## Biaxial strain in the (0001) plane and the density of WMoTeS3 (P3m1)

Calculations with PBE+D3(BJ) in GPAW 26.7.0 were used to find at which biaxial strain in the (0001) plane the density of WMoTeS3 (P3m1) came to 7.819 g/cm³, within 0.030 g/cm³. The calculations could be set up only at the following settings: -4.5, -3, -1.5 and 0 %.

At 0 %, the first result was 7.427 g/cm³. The value so far was too low. Since stretching a crystal usually lowers its density, the next run used -3 %, which gave 7.808 g/cm³. The result matched the target of 7.819 g/cm³ within the tolerance, and no further runs were made.